Here is how I found the share of Al replaced by In at which AlN (wurtzite) has a volume per atom of 11.895 Å³, to within 0.300 Å³. All runs were done with MACE-MPA-0 in MACE 0.3.16. The settings open to us are 0, 25, 50, 75 and 100 %, and no other values can be run.

My starting point was 50 %, and the result there was 13.152 Å³.

This was above the target, but with only one run I could not tell which direction to take, so I tried 0 % next and got 10.677 Å³.

A straight line through the last two runs reaches the target at about 25 %, and the nearest setting available is 25 %, which gave 11.872 Å³.

Since this lies within the tolerance, the search was complete after three runs.